WMoN2 (P-3m1): biaxial strain in the (0001) plane required for a given density

We look for the biaxial strain in the (0001) plane at which WMoN2 (P-3m1) has a density of 12.703 g/cm³, within 0.020 g/cm³. The runs use MACE-MPA-0 in MACE 0.3.16. The set of settings for which results can be obtained is limited to -1, -0.5, 0, +0.5 and +1 %.

The search begins at +1 %, where the value is 12.647 g/cm³. The value so far is too low. Since stretching a crystal usually lowers its density, the next run uses 0 %. It gives 12.835 g/cm³.

Fitting a straight line to the last two runs gives roughly +0.70 %. The closest setting is +0.5 %, where the value is 12.741 g/cm³. No setting meets the tolerance. The target 12.703 g/cm³ lies between the results for +0.5 % and +1 %, which are neighbours, but neither result is close enough. The closest is +0.5 %, with 12.741 g/cm³. A straight line between the two results reaches the target at about +0.70 %.